In4As3P (Pmm2): biaxial strain in the (001) plane required for a target mean nearest-neighbour distance

The aim is the biaxial strain in the (001) plane that brings the mean nearest-neighbour distance of In4As3P (Pmm2) to 2.6632 Å, within 0.0010 Å. Calculations with PBE in VASP answer this. Calculations are available only at 0, +1.2, +2.4 and +3.6 %.

Starting at 0 %, the result is 2.6343 Å. The value so far is too low. Since stretching a crystal usually moves its atoms apart, the next setting is +2.4 %, which gives 2.6540 Å. A straight line through the last two runs reaches the target at about +3.5 %. The nearest available setting, +3.6 %, gives 2.6639 Å. The target of 2.6632 Å is thus met within tolerance, after three runs.